**Control of formation energy in Ga2In3P5 (I-4m2) by share of In replaced by Al**

We determine, with PET-OMAD-S calculations in UPET, the share of In replaced by Al that brings the formation energy of Ga2In3P5 (I-4m2) to -0.26 eV/atom within 0.01 eV/atom. The available settings are limited to 0, 33.3, 66.7 and 100 %.

At 33.3 %, the first run yields -0.34 eV/atom.

The value is below the target. Since a single run gives no direction, a second run follows at 100 %, with -0.50 eV/atom.

This step was in the wrong direction. Going to 0 %, on the opposite side, gives -0.26 eV/atom.

The target value -0.26 eV/atom is reached within the tolerance, which ends the search.